# Identifying a crystal with a given volume per atom among crystals that contain potassium

Sequential PBE calculations in GPAW 26.7.0 are used to identify, among 14 crystals that contain potassium, a crystal with a volume per atom of 22.1 Å³ within 1.0 Å³. Known values of mean atomic mass for all candidates are as follows.

```
candidate          mean atomic mass (u)
KIO4 (F-43m)                      38.33
KAgMo2C2 (P-6m2)                  60.48
KTlF4 (I4/mcm)                    53.25
RbK3SeS4 (R3m)                    45.55
KH3F4 (R-3c)                      14.76
KClO3 (Pnma)                      24.51
K4ZnBiAs (R3m)                    72.24
RbKCo2F6 (Fm-3m)                  35.64
K2InAuI6 (P4/mmm)                115.14
KSrI3 (P4/mbm)                   101.48
KFe2S6 (Fd-3m)                    38.13
CsKTaCl6 (F-43m)                  62.85
RbKIBr (P4/mmm)                   82.84
KS (P-62m)                        35.58
```

Among crystals that contain potassium, previous calculations indicate that those with a higher mean atomic mass mostly have a larger volume per atom, which is used to select the next candidate. For KAgMo2C2, the first candidate, the calculated volume per atom is 15.8 Å³. The value falls short of the target. K4ZnBiAs, whose mean atomic mass is higher at 72.24 u, is calculated next. It gives 41.7 Å³. The last two points, taken as linear, give a mean atomic mass of about 63.34 u for the target. The nearest remaining candidate, CsKTaCl6 with 62.85 u, gives 30.6 Å³. The search ends without a match. Based on the results so far and the rule guiding the search, the sought crystal should have a mean atomic mass between 60.48 u and 62.85 u, but none of the untried candidates falls in this range. The closest result is that of KAgMo2C2, with 15.8 Å³.